## Screening of crystals that contain titanium for a target effective hole mass

The question addressed is which of 11 crystals that contain titanium has an effective hole mass of 1.605 mₑ, within 0.050 mₑ. The effective hole mass is calculated one candidate at a time with LDA in SIESTA 5.4.2. The crystal structures had been relaxed with r2SCAN before these calculations were made. The minimum direct gap of each candidate, as known from earlier calculations, is listed in the following table.

```
candidate    structure  minimum direct gap (eV)
ZrTiPb2O6         P4mm                      2.1
Ti4NiPt3Ge4        R3m                      1.2
ZrHfTi2O8           P2                      2.7
TiO2              Pbca                      2.2
TiSiC2          P6_3mc                      1.0
Y2Ti2O7           C2/m                      3.9
TiSiO4           P-3m1                      3.2
Mg2TiSiO6           R3                      3.4
TiSnPb2O6        Fm-3m                      2.5
Zr3TiO8           Pmm2                      2.8
Ti3SnPb2O9      P4/mmm                      1.3
```

In choosing candidates, use is made of earlier results for crystals that contain titanium, in which a larger effective hole mass was mostly found where the minimum direct gap was larger.

A first calculation was made for Y2Ti2O7, giving 1.753 mₑ. Since the result was too high, Mg2TiSiO6 was chosen next for its smaller minimum direct gap of 3.4 eV. A value of 1.596 mₑ was obtained. The target of 1.605 mₑ is met by this crystal, so the search is ended here.